At what biaxial strain in the (001) plane does the density of HfTiSi2O8 (Pm) come to 5.928 g/cm³, within 0.010 g/cm³? Calculations with PET-MAD-S 1.6 in UPET answer this. The available settings are limited to -3, -2, -1 and 0 %.

Our first try is at -3 %, which gives 6.130 g/cm³. Our current value is too high, and stretching a crystal usually lowers its density. The search therefore moves to -1 %, which gives 5.996 g/cm³.

A linear estimate from the last two runs points to about 0.0 %. The nearest setting we can use is 0 %, and it gives 5.933 g/cm³. The result is close enough to the target, so we are done after three runs.